Screening of crystals that contain zinc for a target elastic constant C11

Among 17 crystals that contain zinc, a crystal with an elastic constant C11 of 258 GPa, within 8 GPa, was sought. The elastic constant C11 was calculated for one candidate at a time with LDA in VASP.

The formation energy of each candidate, taken from earlier calculations, is listed below.

| candidate | formation energy (eV/atom) |
|---|---|
| Zn2Si (antifluorite) | 0.12 |
| Sc2ZnO4 (spinel) | -3.29 |
| Ca2ZnO3 (P-3m1) | -2.79 |
| CdZnS2 (P-4m2) | -0.77 |
| ZnCdSn2O6 (R3) | -1.81 |
| ZnO (P4_2/mnm) | -1.69 |
| LiZn (Fd-3m) | -0.23 |
| Zn5TeS4 (I-4m2) | -0.75 |
| Zn4SO7 (F-43m) | -1.26 |
| NbZn3 (Cu3Au type) | -0.19 |
| MgZn3Se4 (Pm-3m) | -0.61 |
| Zn4TeO7 (F-43m) | -1.53 |
| ZnTe (wurtzite) | -0.39 |
| MgZn2CdO4 (P4/mmm) | -1.84 |
| TiZn3 (Cu3Au type) | -0.22 |
| ZnSe (zinc blende) | -0.66 |
| MgZn2Se3 (P3m1) | -0.84 |

Earlier results for crystals that contain zinc show that those with a higher formation energy mostly have a lower elastic constant C11. This trend guided the choice of candidates.

1. Starting with LiZn, the elastic constant C11 comes out as 76 GPa.
2. Too low. Moving to a lower formation energy, the next candidate is Sc2ZnO4 (-3.29 eV/atom), which yields 260 GPa.

With this result within the tolerance, the search is complete. It required two runs.